Screening of films that contain tellurium for a target electron affinity

Among 10 films that contain tellurium, a crystal with an electron affinity of 3.859 eV, within 0.020 eV, is sought. Candidates are calculated one after the other with MS2 in VASP. Relaxation of the crystal structures was carried out earlier with PBEsol. Below, the candidates are listed together with their band gap, known from earlier calculations.

```
candidate	crystal structure	film	band gap (eV)
InTe(101)	I4/mcm	8.1 Å	0.2
Sb4Te5Se(010)	C2/m	4.2 Å	1.4
LiSbTe2(11-20)	R-3m	8.5 Å	0.7
K4TeC4S3N4(010)	–	13 Å, Te at the surface	4.0
NaSbTe2(11-20)	R-3m	10.9 Å	0.6
CdTe(110)	–	14 Å, Te at the surface	1.5
Cd3Te2Se(110)	–	14 Å, Se at the surface	1.3
GePb4Te4Se(11-20)	R3m	8.8 Å	0.8
TeSe(100)	C2	22.3 Å	0.4
Cd3TeSe2(10-10)	–	11 Å, Te at the surface	1.0
```

The selection is guided by a trend seen in earlier results for films that contain tellurium: where the band gap is larger, the electron affinity is mostly smaller.

1. A first calculation was made for LiSbTe2(11-20), giving 4.027 eV.
2. The last result lies above the target, which points to a crystal with a larger band gap. Cd3TeSe2(10-10), at 1.0 eV, produces 4.192 eV.
3. Contrary to the rule of thumb, Cd3TeSe2(10-10) gave a value further from the target, which shows that the band gap does not decide the matter alone. The search was then continued. Since the result was too high, CdTe(110) was chosen next for its larger band gap of 1.5 eV. A value of 3.847 eV was obtained.

Since this crystal meets the target, it is taken as the result of the search, which required three runs.